## Which of the crystals of three elements has the wanted density

We look for a density of 6.7 g/cm³, within 0.2 g/cm³, among 16 crystals of three elements. Each candidate gets its own PET-MAD-S 1.6 calculation in UPET. Each candidate's mean atomic mass is already available. The table shows it:

| candidate | mean atomic mass (u) |
|---|---|
| Al7BP8 (R3m) | 27.97 |
| V4SiC3 (P6_3/mmc) | 33.49 |
| ZrHfS4 (P4/nbm) | 66.33 |
| W2MoO9 (P-3m1) | 50.64 |
| Li2TiN2 (P-3m1) | 17.95 |
| In2CS (R3m) | 68.43 |
| Ta2Nb3As5 (C2/m) | 101.52 |
| SrMg2N2 (P-3m1) | 32.85 |
| LaNi2Si (R-3m) | 71.10 |
| B3SbAs2 (Cm) | 50.67 |
| HfSnO4 (Pmma) | 60.20 |
| Li2MgTl (Heusler) | 60.64 |
| SrSnN2 (P4/nmm) | 58.59 |
| TiSnC2 (P-4m2) | 47.65 |
| BaHgF4 (R-3m) | 68.99 |
| Al2PN (Pmc2_1) | 24.74 |

Among crystals of three elements, those with a higher mean atomic mass mostly have a higher density. We use this trend to choose the next candidate. We start with TiSnC2, which gives 5.4 g/cm³. Too low. Next comes ZrHfS4, whose mean atomic mass is higher at 66.33 u. Its result is 5.3 g/cm³. ZrHfS4 does not follow the rule of thumb. Its result lies further from the target. The mean atomic mass is clearly not the only factor, and the search goes on. Since the result is too low, the next choice is LaNi2Si, with a higher mean atomic mass of 71.10 u. The calculation gives 6.8 g/cm³. This is within the tolerance. The search is complete.